Exercise: at which share of As replaced by P does the band gap of K2NaAlAs2 (Ibam) reach 0.9 eV, within 0.1 eV? We answer this with calculations using PBEsol in VASP. The structures used here come from an earlier relaxation with PBE. The runs can be done at 0, 25, 50, 75 and 100 %. No other settings are possible.

We start at 25 %. The result is 1.1 eV. This is too high. One run does not show which way to go. So a second run is made at 50 %. It gives 1.2 eV. The value moved away from the target. We therefore try 0 % instead. It gives 0.9 eV. This is within the tolerance, so the search ends.